Calculations with LDA in VASP seek the thickness of a film with (11-20) faces at which the work function of ZrTiN2 (R-3m) equals 3.106 eV, within 0.020 eV. Calculations are available only at 4.6, 6.2, 7.7 and 9.3 Å.

The first run is made at 9.3 Å. The result is 3.064 eV. A result that is too low at an extreme setting leaves settings on one side only. The search therefore continued with 6.2 Å. This run gave 3.240 eV. The target lies between the results at 6.2 Å and 9.3 Å. The next run is at 7.7 Å, between the two. It gives 3.115 eV. The value is within the tolerance of the target, so the search stopped.